### Which of the crystals of three elements reaches a wanted volume per atom

The question is which of 9 crystals of three elements reaches a volume per atom of 10.7 Å³, within 0.3 Å³. I compute the candidates one by one with PBEsol in VASP 6.6.1. The mean atomic mass of each candidate is already known and is listed below.

```
candidate  structure  mean atomic mass (u)
ZrHfIn2       P2_1/m                124.84
GaInP2            Pm                 61.62
Al2CuAu        P-3m1                 78.62
In3AsP2       Pmn2_1                 80.22
MgHgO2        Pmn2_1                 64.22
InNi2Ag3       P-6m2                 92.64
CaMoO4      I4_1/amd                 33.34
PbSb2O6           R3                 60.75
FeCo2Ni       P4/mmm                 58.10
```

Earlier results for crystals of three elements show that those with a higher mean atomic mass mostly have a larger volume per atom. I used this to choose among the candidates. I start with MgHgO2, whose volume per atom comes out at 14.3 Å³. To bring the value down, I pick FeCo2Ni, with a lower mean atomic mass (58.10 u), and get 10.6 Å³. With this result, the search is complete. This is the crystal I was after.